Which pressure brings the volume per atom of Ba3ZrTi2O9 (Pmm2) to 12.71 Å³, give or take 0.10 Å³? The answer comes from PET-MAD-S 1.6 calculations in UPET 0.3.1. The data set covers 0, 4, 8 and 16 GPa and no intermediate settings.

A first calculation at 0 GPa yields 13.66 Å³.

So far the result is too high, and pressure lowers the volume per atom. This points to 8 GPa as the next setting. It gives 12.96 Å³.

Still short of the target, though in the right direction. Going on to 16 GPa gives 12.45 Å³.

The search ends without a match. Results for the neighbouring settings 8 GPa and 16 GPa enclose the target of 12.71 Å³, yet both fall outside the tolerance. Of the two, 8 GPa comes closest, at 12.96 Å³. Linear interpolation places the target at about 11.9 GPa.

Below is a record of each run described so far, listed in the order in which it was carried out.

| pressure (GPa) | volume per atom (Å³) |
|---|---|
| 0 | 13.66 |
| 8 | 12.96 |
| 16 | 12.45 |